The task is to find which of 11 crystals of space group I-4 has a mean nearest-neighbour distance of 1.69 Å, within 0.04 Å. The mean nearest-neighbour distance is calculated for one candidate at a time, with CHGNet 0.3.0 in the chgnet package. The table below lists the known mean atomic mass of each candidate.

| candidate | mean atomic mass (u) |
|---|---|
| Cu2HgSnS4 | 71.83 |
| Ga2CdTe4 | 108.89 |
| LiIn2CuTe4 | 101.32 |
| Cu2ZnSnS4 | 54.93 |
| BeTeO4 | 33.43 |
| Gd2MoSiO8 | 47.21 |
| Al2CdTe4 | 96.68 |
| CrAgMoBiO8 | 49.40 |
| SiO2 | 20.03 |
| Ga2CuAgSe4 | 78.34 |
| In2CdTe4 | 121.78 |

For crystals of space group I-4, earlier results link mean atomic mass and mean nearest-neighbour distance. A higher value of one mostly comes with a higher value of the other. The choice of candidates follows this. Candidate 1 is CrAgMoBiO8, with a mean nearest-neighbour distance of 1.87 Å. Too high a value calls for a lower mean atomic mass. The next candidate is BeTeO4, at 33.43 u. The result is 1.67 Å. This is within the tolerance. This crystal is the one sought.